We determine, with WC in GPAW 26.7.0, the biaxial strain in the (0001) plane at which AlGaIn2O6 (P-6m2) attains a band gap of 1.88 eV to within 0.01 eV. The calculations use structures previously relaxed with PBEsol. Calculations are available only at -2.25, -1.5, -0.75 and 0 %.

A first calculation at 0 % yields 1.82 eV.

The opening run at an extreme setting came out too low, which leaves settings on one side only. At -0.75 %, the value is 1.88 eV.

This meets the target of 1.88 eV within tolerance, ending the search after two runs.